Search for the strain along [100] under uniaxial stress that gives RhRu2 (Cmcm) a target density

The question is at which strain along [100] under uniaxial stress the density of RhRu2 (Cmcm) reaches 12.467 g/cm³, within 0.008 g/cm³. Calculations with r2SCAN in VASP 6.6.1 answer it. Only the settings -2.4, -1.6, -0.8 and 0 % are available for runs.

The first setting is 0 %. It yields 12.411 g/cm³. Status: the value is too low. Known relation: stretching a crystal usually lowers its density. Next setting: -1.6 %. Result: 12.514 g/cm³.

A straight line through the last two runs reaches the target at about -0.87 %. The nearest available setting is -0.8 %. It gives 12.462 g/cm³. The condition is fulfilled. No further runs are needed.